## Which pressure yields the wanted effective electron mass in BN (P6_3/mmc)

The goal is the pressure at which BN (P6_3/mmc) has an effective electron mass of 0.57 mₑ, to within 0.01 mₑ. Each run uses GLLB-SC in GPAW 26.7.0. All crystal structures had been relaxed with r2SCAN+rVV10 before these calculations. The choice of setting is limited to 0, 1.5, 3 and 4.5 GPa.

A first calculation at 0 GPa gives 0.67 mₑ. The value from the first run is too high. That run used an extreme setting, so every remaining setting lies on one side. We try 3 GPa next and get 0.57 mₑ. Close enough to the target of 0.57 mₑ. The search ends after two runs.